Calculations with GFN1-xTB in tblite 0.8.0 are used to find the biaxial strain in the (0001) plane that brings the density of W2SeS3 (P3m1) to 8.472 g/cm³, within 0.010 g/cm³. Calculations can be done at -1, -0.5, 0, +0.5 and +1 % and at no other setting.

The search begins at 0 %, with a result of 8.614 g/cm³. It is known that stretching a crystal usually lowers its density. With the current value too high, the search continues at +0.5 %, which yields 8.543 g/cm³. The last two runs, joined by a straight line, point to about +1.00 %. At +1 %, the nearest setting available, the result is 8.472 g/cm³. This is within the tolerance, and the search ends.

All runs described in this section are collected in the following table in the order they were carried out.

```
strain (%),density (g/cm³)
0,8.614
0.5,8.543
1,8.472
```